## Locating a crystal with a chosen ionisation energy among films that contain indium

The question is which of 14 films that contain indium has an ionisation energy of 5.38 eV, within 0.08 eV. We calculate the ionisation energy for one candidate at a time, with r2SCAN in the unnamed plane-wave code. All structures come from a preceding relaxation carried out with PBEsol. Earlier calculations already give the band gap for every candidate. These values are collected in the following table.

```
candidate	crystal structure	film	band gap (eV)
GaInO3(100)	–	13 Å, In at the surface	2.473
In2AsP(11-20)	R3m	10.6 Å	1.211
AlGaIn2As4(010)	Cm	10.4 Å	1.106
Al2GaInP4(11-20)	R3m	5.9 Å	0.784
GaInSb2(11-20)	P3m1	8.9 Å	1.143
ScAl2InN4(11-20)	P3m1	8.3 Å	1.773
In4Te3O3(010)	Cm	8.3 Å	1.172
Sc2GaInN4(010)	P2_1/m	4.7 Å	0.255
In2AsN(11-20)	R3m	3.9 Å	1.624
AlGa2InO6(100)	–	13 Å, Al at the surface	2.649
GaInSbAs(11-20)	P3m1	10.7 Å	1.140
In5As3P2(11-20)	R3m	8.5 Å	1.374
AlInAs2(11-20)	R3m	10.4 Å	1.128
MgGaInO4(11-20)	R3m	6.7 Å	2.361
```

To guide the choice, we rely on a trend seen in earlier results for films that contain indium: where the band gap is larger, the ionisation energy is mostly higher as well.

Run 1: AlGaIn2As4(010), which gives 5.25 eV. The value falls short of the target. A candidate with a larger band gap is In2AsP(11-20) (1.211 eV), and its result is 5.24 eV. The result for In2AsP(11-20) moved away from the target, against the rule of thumb. So the band gap is not all that counts. We continue the search. We are below the target and go to a larger band gap: the calculation for In5As3P2(11-20), with a band gap of 1.374 eV, yields 5.26 eV. Joining the two latest results by a straight line, we expect the target near a band gap of 2.352 eV. We take MgGaInO4(11-20), whose band gap of 2.361 eV is nearest, and obtain 6.35 eV. A straight line through the two latest points gives a band gap of about 1.483 eV. The nearest candidate left is In2AsN(11-20) (1.624 eV), which gives 5.45 eV. The search is complete: this is the crystal we were after, found after five runs.